This search looks for the biaxial strain in the (100) plane that gives SiGe2C (P-4m2) an in-plane stress of 4.0 GPa. The tolerance is 0.5 GPa. Each run uses optB86b-vdW in VASP 6.6.1. The search is limited to -2, -1, +1 and +2 %. Runs cannot be made at any other setting.

A first calculation at -2 % gives -4.9 GPa. So far the result is too low. Since more stretching needs more tensile stress, the search moves to -1 %. That run gives -2.4 GPa. The last two runs suggest, on a straight line, a setting of about +1.6 %. The nearest available one is +2 %. At +2 %, the value is 4.3 GPa. This is within the tolerance. The search ends.